## Finding a crystal with a given effective electron mass among crystals that contain gallium

The aim is to identify, among 11 crystals that contain gallium, one with an effective electron mass of 0.14 mₑ (within 0.02 mₑ), calculating candidates one after another with MS2 in GPAW. Structural relaxation had been carried out separately with PBEsol, prior to the calculations reported here.

Listed below is the minimum direct gap for each candidate, as known from earlier calculations.

| candidate | minimum direct gap (eV) |
|---|---|
| Al2GaInSbAsP2 (Pm) | 0.69 |
| AlGaIn2S6 (R3) | 1.62 |
| Al2GaN3 (I-4m2) | 3.47 |
| Al3GaO6 (R3) | 5.27 |
| AlGa2As3 (Cm) | 1.24 |
| Ga3AlN4 (P-43m) | 2.51 |
| Ga2HgSe4 (I-4) | 1.36 |
| GaAlN2 (P-4m2) | 3.06 |
| GaCuO2 (R-3m) | 2.06 |
| ScAlGaN3 (P3m1) | 2.42 |
| Ga3AlAs4 (Pmm2) | 1.31 |

Among crystals that contain gallium, a larger minimum direct gap has mostly gone with a larger effective electron mass in earlier results, and the choice of candidates follows this trend.

1. Calculation starts with Ga3AlAs4, which gives 0.08 mₑ.
2. Since the value is below the target, the next choice is GaCuO2, whose minimum direct gap is larger at 2.06 eV. The result is 0.48 mₑ.
3. Next, Ga2HgSe4 is chosen, since its minimum direct gap of 1.36 eV lies nearest to 1.42 eV, where a straight line through the last two results meets the target. It gives 0.14 mₑ.

Because this result lies within the tolerance, this crystal is the one sought, identified after three runs.